### Strain along [0001] under uniaxial stress required for a target volume per atom in Si2Ge (P3m1)

We want to find the strain along [0001] under uniaxial stress that brings the volume per atom of Si2Ge (P3m1) to 20.73 Å³, within 0.02 Å³. The volume per atom is calculated with Tersoff, using LAMMPS. Runs are possible at -1, 0, +1 and +2 % and at no other setting.

A first run at 0 % gives 20.85 Å³.

The value so far is too high. Since stretching a crystal usually gives it more volume, the next run moves to -1 %, which gives 20.72 Å³. That result is close enough to 20.73 Å³, and the search stops.